Calculations with r2SCAN+D3(BJ) in VASP, done one candidate at a time, are used to find which of 13 crystals of space group R-3m has a bulk modulus of 44.7 GPa within 0.6 GPa.

Each candidate's volume per atom, taken from earlier calculations, is shown in the following table.

| candidate | volume per atom (Å³) |
|---|---|
| GaS | 21.506 |
| As | 21.588 |
| CdSnAs2 | 22.359 |
| As3P | 20.500 |
| Sb2Se3 | 27.004 |
| La2GeI2 | 37.556 |
| Bi2Se2S | 27.972 |
| Bi2Te2S | 31.789 |
| BaTl2O2 | 22.407 |
| Sb4Se3 | 28.272 |
| SnS2 | 22.976 |
| SnSe2 | 26.272 |
| InS | 26.481 |

For crystals of space group R-3m, earlier results show that the bulk modulus is mostly lower where the volume per atom is larger. This rule guides which candidate comes next.

Sb4Se3 comes first. Its bulk modulus is 36.1 GPa.

The value is below the target. A candidate with a smaller volume per atom, SnSe2 at 26.272 Å³, gives 30.9 GPa.

SnSe2 does not follow the rule of thumb: its result lies further from the target. The volume per atom is only part of the picture. With the result too low, As3P is chosen for its smaller volume per atom of 20.500 Å³. It returns 44.7 GPa.

That value meets the target of 44.7 GPa, so this crystal is the one looked for.